For CS2 (rutile), we search for the pressure that gives an effective electron mass of 0.891 mₑ within 0.008 mₑ, calculating each setting with HSE06 in the unnamed code. The crystal structures had been relaxed with r2SCAN+rVV10 before these calculations. Keep in mind that calculations are available only at 0.5, 1, 1.5 and 2 GPa, so the answer has to be one of these settings.

We start at 0.5 GPa and obtain 0.955 mₑ. Result of the first run, at an extreme setting: too high. Settings on one side are therefore excluded, and 1 GPa is run next. It gives 0.889 mₑ. The target is met within the tolerance, and the search is complete.